# How to find the share of Sr replaced by Ca that gives SrO (rock salt) a wanted Poisson's ratio

Here we search for the share of Sr replaced by Ca that gives SrO (rock salt) a Poisson's ratio of 0.2324, with a tolerance of 0.0004, by running PET-OMAD-S calculations in UPET 0.3.1. Runs are available at 0, 25, 50, 75 and 100 % and at no other settings.

To begin, we try 0 %. The result is 0.2388. The value from the first run, made at the end of the range, is too high. The remaining settings all lie on one side, so 25 % comes next. It yields 0.2321. We are now close enough to the target of 0.2324, and the search is complete after two runs.